For Ga2CdAs2 (Cmmm), the question is which pressure yields a mean nearest-neighbour distance of 2.652 Å within 0.003 Å. Calculations with PBE+D3(BJ), carried out in the unnamed code, provide the answer. Calculations are available only at the following settings: 0, 2, 4 and 6 GPa.

A first calculation at 2 GPa gives a value of 2.630 Å.

The current value is too low, and the physics offers a clear guide here: pressure usually brings the atoms closer together. Following this, the search turns to 0 GPa, where the value is 2.654 Å.

This meets the target of 2.652 Å within the tolerance, which concludes the search after two runs.